Task: find the pressure at which the minimum direct gap of MgHgTe2 (I-42d) reaches 0.932 eV, within 0.010 eV. Calculations use PBEsol in the unnamed plane-wave code. Calculations are restricted to the settings 0, 1, 2 and 3 GPa.

Run 1 at 0 GPa: 0.780 eV.

With 2 GPa, the next run gives 0.937 eV. This follows from the first run, which used the outermost setting and returned a value that was too low, so only one side of the range was left to search.

The search ends here, since the result is close enough to the target. Total: two runs.